**Tuning the mean nearest-neighbour distance of SnS2 (CdI2 type) by biaxial strain in the (0001) plane**

We determine the biaxial strain in the (0001) plane at which the mean nearest-neighbour distance of SnS2 (CdI2 type) reaches 2.5848 Å, within 0.0010 Å, using MACE-MPA-0+D3(BJ) calculations in MACE. Calculations are available only at -1, -0.5, 0, +0.5 and +1 %.

We begin at 0 %, which gives 2.5748 Å.

It is known that stretching a crystal usually moves its atoms apart. As the result was too low, the search moved to +1 % and obtained 2.5851 Å.

This value falls within the tolerance, and no further runs are needed.

Between the runs, interpolation gives about +0.971 % for a value of exactly 2.5848 Å.